## Mg14AlSb (P-6m2): finding the biaxial strain in the (10-10) plane that gives the wanted volume per atom

Target: a volume per atom of 22.9 Å³ for Mg14AlSb (P-6m2), within 0.1 Å³. To get there, the biaxial strain in the (10-10) plane is changed and each run is calculated in SIESTA 5.4.2 with BLYP. Calculations are limited to -3.6, -2.4, -1.2 and 0 %.

Starting at -2.4 %, the calculation gives 22.6 Å³. Stretching a crystal usually gives it more volume. With the value too low, that points to 0 % as the next setting. Result: 23.2 Å³. Straight-line estimate: -1.2 %. The run at -1.2 %, nearest to it, yields 22.9 Å³. Close enough to 22.9 Å³. Stopped after three runs.